Calculations with PBEsol in SIESTA were run on one candidate at a time to find which of 9 crystals of space group P4/mmm had a density of 4.264 g/cm³, within 0.200 g/cm³.

The candidates and their known mean atomic mass were as follows.

| candidate | mean atomic mass (u) |
|---|---|
| Mg4PbSb2P2 | 68 |
| HgPbSeS | 130 |
| CdPbSeS | 108 |
| PdPt | 151 |
| SrCaSn2O6 | 46 |
| NbFeSn2O6 | 48 |
| GaH2F | 23 |
| ZnPbSeS | 96 |
| ScAlN2 | 25 |

For crystals of space group P4/mmm, earlier results indicated that density mostly rose with mean atomic mass, with a higher mean atomic mass giving a higher density. Candidates were chosen accordingly.

The first candidate was NbFeSn2O6, with a density of 6.516 g/cm³. The result was above the target, so the next candidate had a lower mean atomic mass. This was GaH2F (23 u), which gave 3.237 g/cm³. A straight line through the last two results gave about 31 u for the mean atomic mass at the target. The candidate left closest to this was ScAlN2, at 25 u, and it gave 4.161 g/cm³. The tolerance was met with this crystal, and the search ended.